## Searching crystals of space group Cm for a target band gap

Which of these 10 crystals of space group Cm has a band gap of 0.43 eV, within 0.05 eV? The band gap is calculated for one candidate at a time with revPBE in GPAW 26.7.0.

Earlier calculations give the formation energy for each candidate:

```
candidate     formation energy (eV/atom)
AlGaIn4As2P4                       −0.33
Al2Ga6As7P                         −0.40
AlIn3N4                            −0.07
AlIn2AsP2                          −0.35
Ga8As7P                            −0.37
Al8As7P                            −0.51
Al5Ga3As7P                         −0.45
HfCd2SiO6                          −1.86
GaIn2AsP2                          −0.29
Al6Ga2As7P                         −0.47
```

We can use a trend seen before in crystals of space group Cm: a higher formation energy mostly comes with a smaller band gap. It points to the next candidate.

1. The search opens with GaIn2AsP2, whose band gap is 0.20 eV.
2. That is too low, so next is a crystal with a lower formation energy. This is Al5Ga3As7P, at −0.45 eV/atom, and it gives 1.17 eV.
3. Drawing a straight line through the last two results, the target should lie near a formation energy of −0.33 eV/atom. The closest remaining candidate is AlGaIn4As2P4 (−0.33 eV/atom), which gave 0.45 eV.

This is the one. No further candidates are needed.